We look for the biaxial strain in the (10-10) plane that brings the density of LuOs3B2 (P6/mmm) to 16.36 g/cm³, within 0.03 g/cm³, calculating each setting with r2SCAN in the unnamed plane-wave code. The settings available for the runs are -1.6, -0.8, 0, +0.8 and +1.6 %, and no others.

The search opens with a run at +0.8 %, which gives 16.07 g/cm³. Our value is too low, and stretching a crystal usually lowers its density. The search therefore moves to 0 %, where we get 16.21 g/cm³. From the last two runs, a linear estimate points to -0.86 %. Rounding to the nearest available setting, we run at -0.8 % and obtain 16.35 g/cm³. The result matches the target within the tolerance, so we stop here.